# Reaching a wanted volume per atom in TiRuO3 (R3c): a scan of the biaxial strain in the (0001) plane

The question here is which biaxial strain in the (0001) plane brings the volume per atom of TiRuO3 (R3c) to 9.82 Å³ within 0.01 Å³. It is answered with PBEsol calculations in Quantum ESPRESSO. The choice is limited to -3, -2, -1 and 0 %, because runs were possible only at these settings.

We start at 0 %, which gives 10.00 Å³.

Up to this point the value was too high. It is known that stretching a crystal usually gives it more volume, so the search moved to -2 % and obtained 9.82 Å³. This is within the tolerance, so the search ended after two runs.